### Targeting a given band gap within crystals that contain tantalum

Which of 11 crystals that contain tantalum has a band gap of 5.55 eV within 0.20 eV? To answer this, the band gap was calculated candidate by candidate using HSE06 in VASP 6.6.1. Structural relaxation was carried out beforehand with PBE. The mean atomic mass of each candidate, known beforehand, is listed below.

| candidate | mean atomic mass (u) |
|---|---|
| Li2TaNbO6 (C2/m) | 38.37 |
| TaAs (rock salt) | 127.94 |
| Li5TaO5 (C2/m) | 26.88 |
| TaNbSb2 (Imm2) | 129.34 |
| TaAlSi2O8 (I-4m2) | 32.67 |
| LaTaPb2O6 (C2/m) | 83.03 |
| ScTaPb2S6 (C2/m) | 83.27 |
| Ba2LaTaO6 (C2/m) | 69.05 |
| TaNbTe8 (P422) | 129.47 |
| NaTaO3 (R3c) | 50.39 |
| ScTiTaO6 (P4_2nm) | 41.09 |

Among crystals that contain tantalum, a higher mean atomic mass has mostly gone with a smaller band gap in earlier results, and the selection was made accordingly.

Starting with TaNbTe8, the band gap comes out as 0.00 eV. To raise the result, a candidate with a lower mean atomic mass was selected: TaAlSi2O8, with 32.67 u. It gives 5.46 eV. The result matches the target of 5.55 eV within the tolerance, so this is the crystal sought.